The task: find which of 9 crystals of space group P-4m2 reaches a Young's modulus of 72 GPa, within 3 GPa, calculating one candidate at a time with PBEsol in Quantum ESPRESSO 7.5. For each candidate, the mean nearest-neighbour distance is known from earlier calculations:

| candidate | mean nearest-neighbour distance (Å) |
|---|---|
| Cu2IBr | 2.472 |
| NbSiC2 | 1.960 |
| GaAlAs2 | 2.455 |
| ScAl2Ga3N6 | 1.940 |
| Al4As3P | 2.427 |
| CdZnS2 | 2.380 |
| ZnCd3S4 | 2.455 |
| Zn2SO | 2.087 |
| SiGe3 | 2.417 |

The choice is guided by earlier results for crystals of space group P-4m2: where the mean nearest-neighbour distance is larger, values of Young's modulus are mostly lower.

The first result, for Cu2IBr, is 40 GPa. That is too low, so a crystal with a smaller mean nearest-neighbour distance comes next: CdZnS2, with 2.380 Å. It gives 65 GPa. Too low. Moving to a smaller mean nearest-neighbour distance, the next candidate is Zn2SO (2.087 Å), which yields 95 GPa. The results so far and the rule that guided the search place the wanted mean nearest-neighbour distance between 2.087 Å and 2.380 Å, but no untried candidate falls in that range. The closest result, after three runs, was that of CdZnS2, at 65 GPa.